The target is a Young's modulus of 164.1 GPa, within 5.0 GPa. The candidates are 12 crystals of space group Pm. They are calculated one after the other with PET-OMAD-S in UPET. We start from earlier calculations of the mean nearest-neighbour distance. The table gives it for every candidate.

| candidate | mean nearest-neighbour distance (Å) |
|---|---|
| Sc2V2AlGaAs2 | 2.5519 |
| ZrSi4GeN8 | 1.7714 |
| TiPdPt2Si3Ge | 2.4600 |
| NbZn2BiN4 | 1.9961 |
| HfTiSi4N8 | 1.7673 |
| Al6Sb5As | 2.5974 |
| Cd2Pb2TeSe2S | 2.8078 |
| Mg4CuBi2Sb3 | 2.7552 |
| ScNbVMo | 2.6381 |
| Cd3HgTe2Se2 | 2.6855 |
| Al5GaAs2P4 | 2.3784 |
| Zr2PdPtSi4 | 2.5655 |

Earlier results for crystals of space group Pm show that a larger mean nearest-neighbour distance mostly goes with a lower Young's modulus. This guides the choice among these candidates.

First comes Sc2V2AlGaAs2. The calculated Young's modulus is 152.2 GPa.

Below target. We move to a smaller mean nearest-neighbour distance and calculate Al5GaAs2P4, at 2.3784 Å. This gives 102.7 GPa.

Al5GaAs2P4 does not follow the rule of thumb. Its result lies further from the target. The mean nearest-neighbour distance is clearly not the only factor, and the search goes on. Since the result is too low, the next choice is NbZn2BiN4, with a smaller mean nearest-neighbour distance of 1.9961 Å. The calculation gives 142.3 GPa.

The last two results, joined by a straight line, suggest a mean nearest-neighbour distance of about 1.7856 Å. Next is ZrSi4GeN8, whose mean nearest-neighbour distance of 1.7714 Å comes nearest. It gives 162.0 GPa.

This crystal is the one we were looking for. The search ends after four runs.